Which of 10 crystals of four elements has a minimum direct gap of 4.69 eV, within 0.20 eV? Runs with r2SCAN+SOC in VASP 6.6.1 test one candidate at a time. The candidates and their mean nearest-neighbour distance, as known from earlier calculations, are as follows.

```
candidate            mean nearest-neighbour distance (Å)
AlB2PN2 (P3m1)                                      1.65
MgCd4Te3Se2 (I-4m2)                                 2.73
NaCSN (R3m)                                         1.63
Sc2AlGaN4 (P4/mmm)                                  2.14
GaB2PN2 (P3m1)                                      1.65
Sc2AlInN4 (P4/mmm)                                  2.11
NaSeCN (R3m)                                        1.69
InB2PN2 (P3m1)                                      1.67
MgPb4Te3Se2 (I-4m2)                                 2.95
NaCNO (R3m)                                         1.50
```

The choice uses a trend seen before in crystals of four elements. Crystals of this kind with a larger mean nearest-neighbour distance mostly have a smaller minimum direct gap.

First candidate: MgCd4Te3Se2. Its minimum direct gap comes out at 1.00 eV. The last result is too low, so the search moves to a smaller mean nearest-neighbour distance. AlB2PN2 (1.65 Å) gives 1.69 eV. Too low. So the next candidate has a smaller mean nearest-neighbour distance. This is NaCNO, at 1.50 Å. Result: 5.17 eV. A straight line through the last two results puts the target at a mean nearest-neighbour distance of about 1.52 Å. Closest among those left is NaCSN (1.63 Å), which gives 4.74 eV. With 4.74 eV, NaCSN meets the target. The search ends after four runs.